**Matching a required density within a set of crystals that contain chlorine**

Our goal is a crystal with a density of 4.34 g/cm³, allowing 0.07 g/cm³ either way. There are 9 crystals that contain chlorine to choose from, and each calculation, done with PBE+D3(BJ) in VASP, covers one of them. Each candidate's mean atomic mass is known in advance and listed here.

```
candidate,mean atomic mass (u)
ZnCl2 (P4_2/nmc),45
AlInPCl (R3m),52
CsRbInAuCl6 (F-43m),74
SiGeAs2Cl2 (Pmm2),54
MgCl2 (Cmcm),32
ScNbAs2Cl2 (P-6m2),60
BaCl2 (P-62m),69
Bi2Te2ICl (P3m1),139
YCl (R-3m),62
```

This trend holds for crystals that contain chlorine in earlier results: a higher mean atomic mass mostly comes with a higher density. It helps us decide which candidate to try.

The first candidate is SiGeAs2Cl2. Its density comes out as 3.49 g/cm³. Being below the target, the result points to a higher mean atomic mass. For CsRbInAuCl6 (mean atomic mass 74 u), the calculation gave 4.31 g/cm³. The result is close enough, so the search can stop here with this crystal.